# Finding the share of P replaced by Te that gives GaIn3P4 (P-43m) a desired lattice parameter a

This section seeks the share of P replaced by Te at which GaIn3P4 (P-43m) attains a lattice parameter a of 5.942 Å, to within 0.010 Å, using SevenNet-l3i5 as implemented in SevenNet. Calculations are available only at 0, 6.25, 12.5 and 25 %, so the answer can be given only in terms of these settings.

A first calculation at 6.25 % gives a value of 5.888 Å. This is too low, and a single run does not show in which direction the setting should move, so a second run is made at 25 %, giving 6.047 Å. Drawing a straight line through the two most recent runs places the target at roughly 12.6 %, so the next run is made at the nearest available setting, 12.5 %, and gives 5.936 Å. No further calculation is required, as this result already lies within the tolerance.